Among 10 crystals of space group I4/mmm, we look for one with a formation energy of -1.02 eV/atom, within 0.03 eV/atom. The formation energy is calculated for one candidate at a time with r2SCAN in GPAW. Previous calculations have established the volume per atom of every candidate. These values are collected in the following table.

| candidate | volume per atom (Å³) |
|---|---|
| Cs2SnBr2Cl4 | 33.407 |
| LaGa2Pd2 | 19.737 |
| LuGa2Ni2 | 15.578 |
| IrRe3 | 14.477 |
| BaBe2P2 | 18.279 |
| Ca4CI4 | 29.829 |
| BaAg2S2 | 22.920 |
| Li2PdI6 | 36.715 |
| SrFe2As2 | 18.136 |
| SnPb2S3 | 25.911 |

In earlier results for crystals of space group I4/mmm, the volume per atom and the formation energy have mostly moved in opposite directions, so that a larger volume per atom meant a lower formation energy. The search follows this trend.

1. The first candidate is Cs2SnBr2Cl4, whose formation energy comes out at -1.73 eV/atom.
2. This is too low, so the next candidate should have a smaller volume per atom: BaAg2S2, with 22.920 Å³. It gives -1.03 eV/atom.

The value now falls within the accepted range around the target, so this is the crystal the search was after.